Which of 12 films that contain zinc has an ionisation energy of 7.110 eV, within 0.100 eV? This is found by calculations with PBE0@PBE in GPAW, one candidate at a time. The crystal structures were relaxed beforehand with PBEsol. This is a different method.

Values of band gap from earlier calculations are available for all candidates. They are shown here.

```
candidate,crystal structure,film,band gap (eV)
ZnO(001),rock salt,10.7 Å,3.272
MgZnTe2(11-20),R3m,6.6 Å,3.270
ZnSb(010),Pbca,11.5 Å,1.442
CaZnF4(010),Cmmm,14.1 Å,7.678
Zn3SeS2(100),Imm2,3.9 Å,4.596
Zn2SeS(11-20),R3m,7.8 Å,3.978
ZnP2(001),–,"14 Å, P at the surface",2.896
Zn2SeO(110),–,"8 Å, O at the surface",2.208
Zn2TeS(11-20),R3m,6.1 Å,3.307
Zn3TeSeS(11-20),P3m1,8.1 Å,3.517
Zn3CdO4(010),Cm,5.0 Å,3.633
BaZnF4(110),Cmc2_1,8.0 Å,7.738
```

Earlier results for films that contain zinc show that those with a larger band gap mostly have a higher ionisation energy. This is used to guide the choice.

1. A first calculation is made for ZnO(001). It gives 6.905 eV.
2. The value is too low. The next candidate, Zn3TeSeS(11-20), has a larger band gap (3.517 eV). For it, 6.455 eV is obtained.
3. The result for Zn3TeSeS(11-20) moved away from the target. This goes against the rule of thumb. So the band gap is not all that counts. The search is continued. Since we are below the target, the next candidate should have a larger band gap. We choose Zn3SeS2(100), whose band gap is 4.596 eV, and get 7.165 eV.

With this crystal, the search is complete after three runs.